Calculations with SCAN in GPAW 26.7.0 are run on 14 crystals that contain silicon in turn. The aim is a minimum direct gap of 1.550 eV. The tolerance is 0.100 eV.

Earlier calculations provide the starting data. The table lists the volume per atom for each candidate.

| candidate | structure | volume per atom (Å³) |
|---|---|---|
| Si3Ge5 | P-43m | 21.6 |
| SiGe15 | P3m1 | 22.5 |
| Si3Ge | P3m1 | 20.6 |
| SiGe | P-3m1 | 21.3 |
| Si7Sn | P-43m | 21.6 |
| ZrSi3Ge4 | P3m1 | 23.1 |
| SiGe | P-6m2 | 21.3 |
| SiC | wurtzite | 10.4 |
| Si3Ge | Fmm2 | 21.8 |
| Si2Sn2SO7 | Cm | 12.8 |
| SiGe | Imm2 | 21.3 |
| SiGeO4 | Cmmm | 8.6 |
| SiC | P6_3mc | 10.4 |
| TiSiO4 | Cmmm | 9.1 |

The choice of candidates is guided by earlier results for crystals that contain silicon. In these, the minimum direct gap is mostly smaller when the volume per atom is larger.

The first calculation is for Si3Ge (P3m1). The minimum direct gap is 1.023 eV. The value is too low. Si2Sn2SO7 is calculated next, because its volume per atom of 12.8 Å³ is smaller. The result is 1.579 eV. Its result matches the target of 1.550 eV within the tolerance. This crystal is the one sought.